Target: maximum gap near the Fermi level of 0.52 eV (tolerance 0.09 eV). Candidates: 14 tin-doped crystals that contain phosphorus. Method: r2SCAN, the unnamed code, one candidate per run. The distance to the site's neighbours of each candidate is known from earlier calculations:

```
candidate,crystal structure,defect,mean distance to neighbours (Å)
In6SbAs2P3,P31m,"Sn-doped, cell of 36 atoms",2.66
In7As4P3,R3,"Sn-doped, cell of 28 atoms",2.75
GaInAsP,C222,"Sn-doped, −2.4% biaxial strain in the (110) plane, cell of 32 atoms",2.60
Zn2PN3,Cmc2_1,"Sn-doped, cell of 36 atoms",2.01
Ga2In2As3P,R3m,"Sn-doped, cell of 32 atoms",2.60
Al4SbAsP2,Pm,"Sn-doped, cell of 32 atoms",2.60
CdSiP2,I-42d,"Sn-doped, cell of 32 atoms",2.69
Na3InP2O8,C2/m,"Sn-doped, cell of 56 atoms",1.93
Al4As3P,Amm2,"Sn-doped, cell of 64 atoms",2.60
Ga3In4AsP6,Cm,"Sn-doped, cell of 28 atoms",2.68
Al3Ga2InP6,Cm,"Sn-doped, cell of 36 atoms",2.52
AlGaInP3,C2,"Sn-doped, cell of 36 atoms",2.55
Zn2Si2As3P,C2,"Sn-doped, cell of 48 atoms",2.56
Al3CuP2Se2,P-4m2,"Sn-doped, cell of 32 atoms",2.57
```

The choice of the next candidate follows a trend seen in earlier results for tin-doped crystals that contain phosphorus: a larger distance to the site's neighbours mostly comes with a smaller maximum gap near the Fermi level.

Candidate 1: Sn-doped Al3CuP2Se2, result 0.90 eV.

Above target. A candidate with a larger distance to the site's neighbours is taken: Sn-doped Ga3In4AsP6, distance to the site's neighbours = 2.68 Å, giving 0.72 eV.

The value is too high. Sn-doped In7As4P3, whose distance to the site's neighbours is larger at 2.75 Å, is calculated next and gives 0.22 eV.

Linear estimate from the last two results: distance to the site's neighbours ≈ 2.71 Å. Nearest remaining candidate: Sn-doped CdSiP2 (2.69 Å), result 0.52 eV.

This is the crystal being searched for, and the search ends.